This search covers 9 crystals that contain yttrium, and the aim is a band gap of 4.0 eV within 0.1 eV. Candidates are calculated one by one with LDA in VASP. The table below lists the formation energy for each candidate, taken from earlier calculations.

| candidate | formation energy (eV/atom) |
|---|---|
| YNbSi2O8 (I-4) | −3.316 |
| YBiTeO2 (I4mm) | −2.203 |
| YScIn2N4 (P2/m) | −1.088 |
| YHfN2 (R-3m) | −2.224 |
| Y2ScAlO6 (P-6m2) | −3.812 |
| DyY (R-3m) | 0.005 |
| YGeSbSe4 (I-4m2) | −0.745 |
| LaYO3 (P3m1) | −3.858 |
| YAgSe2 (P3m1) | −1.197 |

For crystals that contain yttrium, earlier results point to a link: a higher formation energy usually comes with a smaller band gap. The search uses this as a guide.

The search opens with YAgSe2, which gives 1.5 eV.

This is too low, so a crystal with a lower formation energy is next: YNbSi2O8, with −3.316 eV/atom. It gives 2.8 eV.

With the result too low, LaYO3 is chosen for its lower formation energy of −3.858 eV/atom. It yields 4.0 eV.

Here the search stops, since this crystal meets the target within the tolerance.